### Selecting from crystals of two elements by bulk modulus

Among 12 crystals of two elements, the aim is to find a crystal with a bulk modulus of 21.89 GPa, within 4.00 GPa. Each candidate is calculated in turn, using PBEsol in VASP 6.6.1. Each candidate's volume per atom has been calculated before, and the table below summarizes these results.

| candidate | volume per atom (Å³) |
|---|---|
| Zr5Se4 (I4/m) | 21.47 |
| LaZn5 (P6/mmm) | 17.42 |
| CoAs (wurtzite) | 14.25 |
| ScAl3 (Cu3Au type) | 16.89 |
| Mg3In (P6_3/mmc) | 22.04 |
| In2Ni (antifluorite) | 19.20 |
| Si7Sn (Pmm2) | 21.56 |
| Si3As4 (P-43m) | 21.17 |
| MgTe (wurtzite) | 33.41 |
| Pt4Mo (I4/m) | 14.93 |
| LaHg3 (Cu3Au type) | 25.53 |
| SrMg (CsCl type) | 35.27 |

For crystals of two elements, a larger volume per atom has mostly been found together with a lower bulk modulus in earlier results. The search uses this to decide which candidate to calculate next.

Starting the search, Pt4Mo is calculated first and gives 300.15 GPa. Since the result lies above the target, a crystal with a larger volume per atom is taken next: MgTe, at 33.41 Å³, which gives 36.49 GPa. Following a straight line through the previous two results, the target should lie at a volume per atom near 34.43 Å³. Of the crystals not yet calculated, SrMg (35.27 Å³) is closest, giving 21.13 GPa. Since the result lies within the tolerance around the target of 21.89 GPa, this crystal is the one sought, and the search is complete.